Which of 8 crystals of space group R3m has a band gap of 1.6 eV, within 0.1 eV? The band gap is calculated for one candidate at a time with HSE06 in VASP 6.6.1. All structures are those obtained by prior relaxation with r2SCAN.

The mean atomic mass of each candidate is already known:

| candidate | mean atomic mass (u) |
|---|---|
| CaAlSbS | 55.22 |
| AlGaAsP | 50.65 |
| In5As4P | 90.48 |
| BSbAsP | 59.62 |
| Ge2SnN4 | 45.71 |
| Al7Sb2As5 | 57.64 |
| AlGa3P4 | 45.01 |
| Ga3In2N5 | 50.88 |

Candidates are selected according to a trend among crystals of space group R3m: earlier results show that a higher mean atomic mass mostly goes with a smaller band gap.

Calculation begins with AlGa3P4, whose band gap is 2.3 eV. To lower the result, BSbAsP, with a higher mean atomic mass of 59.62 u, is calculated next: 0.0 eV. From the last two results, a linear estimate gives a mean atomic mass of about 49.46 u. The closest candidate left is AlGaAsP (50.65 u), which gives 2.1 eV. The last two results, joined by a straight line, point to a mean atomic mass near 52.79 u. Among those left, Ga3In2N5 at 50.88 u is closest, and it gives 1.3 eV. No untried candidate has a mean atomic mass between 50.65 u and 50.88 u, the interval in which the sought crystal is expected to lie according to the results so far and the rule guiding the search. The search therefore closed with Ga3In2N5 as the closest case, at 1.3 eV.